This entry documents a search among 14 crystals that contain zinc for a band gap of 2.772 eV (tolerance 0.100 eV), evaluating candidates individually with PBE in VASP. The mean nearest-neighbour distance of each candidate is known from earlier calculations and is listed below.

<table>
<tr><th>candidate</th><th>structure</th><th>mean nearest-neighbour distance (Å)</th></tr>
<tr><td>Li2ZnSnSe4</td><td>I-4</td><td>2.5184</td></tr>
<tr><td>ZnS</td><td>wurtzite</td><td>2.3572</td></tr>
<tr><td>La2ZnAg</td><td>P4/mmm</td><td>3.2704</td></tr>
<tr><td>ZnCd3Te2SeS</td><td>Pmm2</td><td>2.6023</td></tr>
<tr><td>ZnFeNiAg</td><td>Pmm2</td><td>2.5833</td></tr>
<tr><td>ZnPb3S4</td><td>R-3m</td><td>2.8587</td></tr>
<tr><td>MgZnTe2</td><td>Pmn2_1</td><td>2.7137</td></tr>
<tr><td>Zn2CdHg2S5</td><td>Imm2</td><td>2.4404</td></tr>
<tr><td>ZnBe3Se3S</td><td>R3m</td><td>2.2205</td></tr>
<tr><td>MnZnTeSe</td><td>P3m1</td><td>2.7616</td></tr>
<tr><td>Zn3PbTe2SeS</td><td>Cm</td><td>2.5361</td></tr>
<tr><td>MgZnSiGeN4</td><td>P1</td><td>1.8641</td></tr>
<tr><td>Zn4SnO5</td><td>R3m</td><td>2.0316</td></tr>
<tr><td>HfZn2GeO6</td><td>R3</td><td>1.9575</td></tr>
</table>

Earlier results for crystals that contain zinc show that those with a larger mean nearest-neighbour distance mostly have a smaller band gap. This guides the choice of the next candidate.

The first calculation, for Zn3PbTe2SeS, yields 0.869 eV. Since the result is below target, MgZnSiGeN4 is chosen for its smaller mean nearest-neighbour distance of 1.8641 Å. It gives 2.788 eV. This value lies within the tolerance, which identifies the crystal sought. The search stops after two runs.